The aim is to locate the thickness of a film with (11-20) faces for which the electron affinity of AlN (wurtzite) comes to 3.3 eV within 0.1 eV, using PBEsol in GPAW. The geometries used here come from an earlier relaxation with PBE. Runs are only possible at 4.7, 6.3, 7.8 and 9.4 Å, so the answer has to come from one of those settings.

A first calculation at 7.8 Å comes out at 3.0 eV. This falls short of the target, but one point alone does not tell the direction, so the next run is at 4.7 Å. It gives 3.4 eV. That meets the target within the tolerance, so we can stop here.